Among 15 crystals of space group R3m, we look for one with a maximum zone-centre phonon frequency without LO shift of 193 cm⁻¹, to within 20 cm⁻¹. Each candidate is calculated in turn with SevenNet-l3i5, using SevenNet.

The following table shows the mean atomic mass, which is known for every candidate.

| candidate | mean atomic mass (u) |
|---|---|
| CuSbTe2 | 110 |
| Si9Sn7 | 68 |
| Cs2PtI3Cl3 | 105 |
| Ti2NbCr2N5 | 36 |
| Ge4Sn5C | 90 |
| Zr2Hf3NO4 | 80 |
| AlInSbP | 74 |
| CaZrAu2Sn2 | 127 |
| VMo2Si2N5 | 37 |
| GaIn3Sb2As2 | 101 |
| Zn3Cd2Te2S3 | 77 |
| NiCu2Ag3Bi2 | 116 |
| Ga2AsP | 61 |
| AlGaIn2Sb4 | 102 |
| Zn5Pb2SeS6 | 72 |

Earlier results for crystals of space group R3m show that those with a higher mean atomic mass mostly have a lower maximum zone-centre phonon frequency without LO shift, and this guides the choice.

1. For Zn5Pb2SeS6, the first candidate, the maximum zone-centre phonon frequency without LO shift is 303 cm⁻¹.
2. We are above the target, so we move to a higher mean atomic mass and take Ge4Sn5C (90 u). The result is 436 cm⁻¹.
3. Contrary to the rule of thumb, Ge4Sn5C took us further from the target. The mean atomic mass alone does not decide the outcome, and we carry on. We are above the target, so we move to a higher mean atomic mass and take NiCu2Ag3Bi2 (116 u). The result is 157 cm⁻¹.
4. A straight line through the last two results puts the target at a mean atomic mass of about 113 u. Of the remaining candidates, CuSbTe2 comes nearest (110 u), and it gives 184 cm⁻¹.

So this is the crystal in question, and no further candidates need to be checked.